Calculations with PET-MAD-S 1.6 in UPET are made for one candidate at a time, to find which of 11 crystals of space group C222 has a density of 3.9 g/cm³ within 0.2 g/cm³. Each candidate is listed below with its mean atomic mass, known in advance.

```
candidate    mean atomic mass (u)
Ti2TaAl6                       49
V2Cl                           46
AuHgSn8                       135
Ga2In4As4PN                    79
Ca2YTaF12                      36
AuPdPb8                       196
ZrHfW2O8                       64
TiSi3O8                        22
MgZnHgTe3                     112
ZnGa8Pt                        82
Ti3SiO8                        25
```

Earlier results for crystals of space group C222 show that a higher mean atomic mass mostly goes with a higher density. This is used to guide the choice.

As the first candidate, Ti2TaAl6 is calculated, and its density comes out as 4.9 g/cm³.

This is too high, so a crystal with a lower mean atomic mass is taken next: Ti3SiO8, with 25 u. It gives 3.9 g/cm³.

The target is met by this crystal, so no further candidates are examined.